The goal was to identify which of 14 sheets that contain gallium has a minimum direct gap of 1.578 eV to within 0.040 eV. For this purpose, the minimum direct gap was calculated with LDA in GPAW, one candidate after another.

The following table gives, for each candidate, the mean nearest-neighbour distance known from earlier calculations.

\begin{tabular}{lrr}
\hline
candidate & form & mean nearest-neighbour distance (Å) \\
\hline
GaInSe2 & parallel, Se over Se & 2.53 \\
GaGeTe & single layer & 2.49 \\
GaSe & turned 180°, Se over a hollow & 2.43 \\
GaInTe2 & turned 180°, Te over In & 2.64 \\
Ga2SeS & turned 180°, S over a hollow & 2.38 \\
Ga4TeSeS2 & single layer & 2.38 \\
GaSBr & single layer & 2.43 \\
GaTe & 2 layers & 2.52 \\
GaTlSeS & single layer & 2.49 \\
GaBCO & single layer & 1.76 \\
GaInS2 & 2 layers & 2.41 \\
GaSbTe2S & single layer & 2.72 \\
Ga2TeSe & single layer & 2.48 \\
GaP & single layer & 2.24 \\
\hline
\end{tabular}

Among sheets that contain gallium, earlier results indicate that a larger mean nearest-neighbour distance is mostly accompanied by a smaller minimum direct gap. This relation was used to select the next candidate.

The initial calculation, for GaSbTe2S, gives 0.731 eV.

This is below the target, so we turned to a crystal with a smaller mean nearest-neighbour distance, namely GaP (2.24 Å), which gives 2.147 eV.

This is above the target, so we turned to a crystal with a larger mean nearest-neighbour distance, namely GaInSe2 (2.53 Å), which gives 1.369 eV.

As the value lies below the target, the search continued with GaInS2, which has a smaller mean nearest-neighbour distance of 2.41 Å and gives 1.547 eV.

With agreement within the tolerance, this crystal is the one sought, found after four runs.